Calculations with LDA in ABINIT locate the biaxial strain in the (0001) plane that brings the minimum direct gap of BN (P-6m2) to 4.36 eV, within 0.01 eV. The runs are restricted to -3, -2, -1 and 0 %.

Initially, at -2 %, the value is 4.52 eV.

This is too high, and the direction is not yet known, so a second run is made at 0 %, giving 4.36 eV.

As this lies within the tolerance, no further runs are needed. The search took two runs.